Mean nearest-neighbour distance of Li2Cd2PN (R3m) as a function of shear strain between [0001] and [11-20]

The target is a mean nearest-neighbour distance of 2.3397 Å for Li2Cd2PN (R3m), within 0.0020 Å. The setting to vary is the shear strain between [0001] and [11-20]. Each run uses MACE-MPA-0 in MACE. The available settings are 0, +1.5, +3 and +4.5 %, and no others.

First run: +4.5 %. Result: 2.3341 Å. Run one used an end setting and came out too low. That leaves settings on one side only. Next is +3 %, which gives 2.3435 Å. No available setting hits 2.3397 Å. It lies between the results for +3 % and +4.5 %, and both are outside the tolerance. The best is +3 %, with 2.3435 Å. A straight line between the two results gives about +3.6 %.